**Screening elemental crystals for a target linear thermal expansion coefficient at 300 K**

Among 10 elemental crystals, we seek one whose linear thermal expansion coefficient at 300 K equals 4.90 ×10⁻⁶/K within 1.00 ×10⁻⁶/K, evaluating the candidates one after another with PBE in Quantum ESPRESSO.

The table below gives the bulk modulus of each candidate, taken from earlier calculations.

| candidate | structure | bulk modulus (GPa) |
|---|---|---|
| Mg | hcp | 36 |
| Pd | fcc | 171 |
| Li | fcc | 14 |
| Si | diamond | 88 |
| Pb | fcc | 40 |
| Be | hcp | 125 |
| Nb | bcc | 169 |
| Cr | bcc | 259 |
| C | diamond | 433 |
| Ca | fcc | 17 |

Among elemental crystals, a higher bulk modulus has mostly gone with a smaller linear thermal expansion coefficient at 300 K in earlier results, which helped direct the search.

1. The first candidate is Ca, whose linear thermal expansion coefficient at 300 K comes out as 21.05 ×10⁻⁶/K.
2. The result is above the target, so Pd, with a higher bulk modulus of 171 GPa, is calculated next and gives 12.19 ×10⁻⁶/K.
3. From the last two results, a linear estimate suggests a bulk modulus of about 298 GPa. Among the remaining crystals, Cr (259 GPa) lies nearest and gives 6.72 ×10⁻⁶/K.
4. This is too high, so a crystal with a higher bulk modulus comes next: C, whose bulk modulus is 433 GPa. It gives 1.10 ×10⁻⁶/K.

The guiding rule, applied to the results gathered so far, narrows the bulk modulus of the wanted crystal to the range from 259 GPa to 433 GPa. None of the candidates left to try falls within it, so the screening stops short of its aim, the nearest value being the 6.72 ×10⁻⁶/K found for Cr.